Search among 9 crystals that contain lithium for a Drude plasma energy of 6.04 eV, within 0.10 eV. Method: PBE in SIESTA 5.4.2, one candidate per run. Earlier calculations give the following values of Fermi velocity for the candidates.

\begin{tabular}{lrr}
\hline
candidate & structure & mean Fermi velocity (×10⁵ m/s) \\
\hline
LiAg & WC type & 10.1 \\
LiIr & WC type & 4.2 \\
LiPt & WC type & 8.8 \\
LiAg & R-3m & 10.3 \\
LiTi2 & I4/mmm & 2.9 \\
LiTiS2 & P-3m1 & 3.5 \\
LiMg & CsCl type & 9.3 \\
LiPd & WC type & 7.6 \\
LiAg & I4\_1/amd & 8.9 \\
\hline
\end{tabular}

Earlier results for crystals that contain lithium show that those with a higher Fermi velocity mostly have a higher Drude plasma energy. This guides the choice of candidates.

Starting with LiPt, the calculation gives 6.84 eV. Above target. LiPd, whose Fermi velocity is lower at 7.6 ×10⁵ m/s, gives 6.03 eV. This is the crystal that was sought. The search ends.